The question for Cd3Pb3B2C2 (P-6m2) is at which pressure its lattice parameter c reaches 13.65 Å, within 0.04 Å. We answer it with PET-OMAD-S calculations in UPET. Runs exist for 0, 4, 8, 12 and 16 GPa and for no other settings, so the question has to be answered on this grid.

The first run, at 0 GPa, gives 14.22 Å. Our current result is too high. We know from physics that pressure usually shortens the lattice parameters. This points to 8 GPa as the next setting, and the calculation gives 13.80 Å. A linear estimate based on the last two runs places the target at roughly 10.9 GPa. At 12 GPa, the closest setting we can use, the result is 13.65 Å. This result is close enough to the target of 13.65 Å, and the search stops after three runs.